Calculations with PW91 in SIESTA 5.4.2 are used to determine the biaxial strain in the (001) plane at which Fe2Co2NiPd3 (P2/m) reaches a strain normal to the plane of -0.56 %, allowing a deviation of 0.10 %. Calculations are available only at -1.6, -0.8, +0.8 and +1.6 %, so the answer can be given only in terms of these settings.

The first run, at +1.6 %, gives -1.12 %.

The value obtained so far is too low, and since a crystal that is stretched in a plane usually gets thinner across it, the next run was placed at -0.8 %, which gave 0.48 %.

Drawing a straight line through the two most recent runs places the target at roughly +0.76 %, so the next run is made at the nearest available setting, +0.8 %, and gives -0.55 %.

Since this agrees with the target of -0.56 % within the tolerance, no further runs are needed.